### Looking through crystals that contain lead for a crystal with a given formation energy

Among 13 crystals that contain lead, we look for a formation energy of −1.23 eV/atom, give or take 0.10 eV/atom. The candidates are calculated one after another using MACE-MPA-0 in MACE 0.3.16.

Earlier work has given us the mean nearest-neighbour distance for all candidates, shown in the following table.

| candidate | structure | mean nearest-neighbour distance (Å) |
|---|---|---|
| SrZrOsPbO6 | I-4 | 2.16 |
| PbSbO2 | P6_3/mmc | 2.20 |
| RbPbBr3 | cubic perovskite | 3.24 |
| Ba2CaPbO | P4/mmm | 2.86 |
| SrSi2Pb2 | P-3m1 | 2.93 |
| ZrAl2PbO6 | I-42m | 2.03 |
| Ge4SnPb3 | P-43m | 2.71 |
| ScPb2BiO6 | Amm2 | 2.16 |
| BaZr2PbO6 | Pm | 2.19 |
| NbPbO3 | cubic perovskite | 2.23 |
| Li4ZrPbO6 | C2 | 2.11 |
| CaPb3 | Cu3Au type | 3.50 |
| Rb6PbO5 | I4mm | 2.54 |

In earlier results for crystals that contain lead, mean nearest-neighbour distance and formation energy mostly rise together: a larger mean nearest-neighbour distance tends to mean a higher formation energy. Our first calculation is for ScPb2BiO6, and it gives a formation energy of −1.75 eV/atom. Since the result is below the target, we pick a crystal with a larger mean nearest-neighbour distance, namely Rb6PbO5 (2.54 Å). It gives −1.17 eV/atom. That meets the target of −1.23 eV/atom, and this crystal is the one we were after.